The task in this exercise is to find the strain along [100] under uniaxial stress that brings the volume per atom of Ti3Co2Mo (Fmm2) to 14.401 Å³, to within 0.010 Å³, using PBE as implemented in VASP. Calculations are available only at the following settings: 0, +1, +2 and +3 %.

A first calculation at +1 % returns 14.435 Å³. So far the result is too high. We know that stretching a crystal usually gives it more volume. Following that, the next run uses 0 % and yields 14.373 Å³. Since 0 % and +1 % are neighbours and their results straddle 14.401 Å³ without either falling within the tolerance, no available setting fits. The best we can do is 0 %, at 14.373 Å³. Drawing a straight line between the two results, the target is reached at about +0.5 %.